The task is to find the strain along [100] under uniaxial stress at which ZrTiSi4 (F222) has a density of 4.482 g/cm³, to within 0.007 g/cm³. The density is calculated with PBE in CP2K 2026.2. Keep in mind that the crystal can be computed at -2.4, -1.2, 0, +1.2 and +2.4 % only.

We start at -2.4 %. The result is 4.554 g/cm³.

The value so far is too high. Since stretching a crystal usually lowers its density, the next setting to try is 0 %, which gives 4.481 g/cm³. This meets the target of 4.482 g/cm³ within the tolerance, and the search ends.